Pressure needed for a given change in volume per atom in AlW2N3 (Immm)

Goal: find the pressure at which the change in volume per atom of AlW2N3 (Immm) reaches -3.2 %, within 0.1 %. Calculations with PBEsol in VASP. Runs are possible only at 4, 8, 12 and 16 GPa.

Starting at 4 GPa: -1.1 %. Too high on the first run, which already used an extreme setting. The search can only continue on the opposite side. 8 GPa gives -2.2 %. Straight-line estimate: 11.6 GPa. Next run at 12 GPa, the nearest available, returns -3.2 %. The target is met within tolerance after three runs. No further runs.